The question here is at which pressure the lattice parameter c of Al2Ga3Sb5 (R3m) reaches 53.8874 Å, within 0.0900 Å. We answer it with PBE calculations in VASP. Runs can be done at 0, 1.5, 3 and 6 GPa, but not at any setting in between or beyond.

At 6 GPa, the first result is 52.0514 Å. Physics helps here: pressure usually shortens the lattice parameters. As the current value is too low, we move to 1.5 GPa. The result is 53.3047 Å. A straight line through the last two runs reaches the target at about -0.6 GPa. The nearest available setting is 0 GPa, which gives 53.8378 Å. That meets the target of 53.8874 Å. The search is complete after three runs.